### LuTiClO3 (C2/m): the biaxial strain in the (010) plane that gives a chosen strain normal to the plane

The strain normal to the plane of LuTiClO3 (C2/m) is to be brought to 1.2 %, within 0.1 %, by choosing the biaxial strain in the (010) plane. The calculations use UPET 0.3.1 with PET-MAD-S 1.6. Calculations can be done at -1.6, -0.8, +0.8 and +1.6 % and at no other setting.

A first calculation at −0.8 % yields 0.6 %.

It is known that a crystal that is stretched in a plane usually gets thinner across it. With the current value too low, the search continues at −1.6 %, which yields 1.2 %. The result lies close enough to 1.2 %, so the search stops after two runs.